We want to find the pressure at which the lattice parameter a of PbSe (rock salt) reaches 6.11 Å, within 0.01 Å. We answer this with calculations using r2SCAN in VASP. The runs are limited to 0, 1, 2 and 4 GPa.

At 0 GPa, the first run gives 6.18 Å. The value so far is too high. We know that pressure usually shortens the lattice parameters. So the next run used 1 GPa. It gave 6.14 Å. A linear estimate from the last two runs gives about 1.7 GPa. The closest setting we have is 2 GPa. The run there gives 6.11 Å. That is close enough to the target of 6.11 Å. The search stops here.

The next table shows every run in the order it was done.

| pressure (GPa) | a (Å) |
|---|---|
| 0 | 6.18 |
| 1 | 6.14 |
| 2 | 6.11 |